Pressure and the volume per atom of HgH4C3I2N (P-1): locating a target value

Exercise: at which pressure does the volume per atom of HgH4C3I2N (P-1) reach 15.7 Å³, within 0.2 Å³? We answer this with calculations using rVV10 in the unnamed code. Calculations are available only at 0, 2, 4 and 8 GPa.

First, a run at 0 GPa. This gives 17.5 Å³.

The value so far is too high. We know that pressure lowers the volume per atom. So the next setting is 2 GPa, on the side this points to. It gives 15.7 Å³.

That is within the tolerance, and no further run is needed.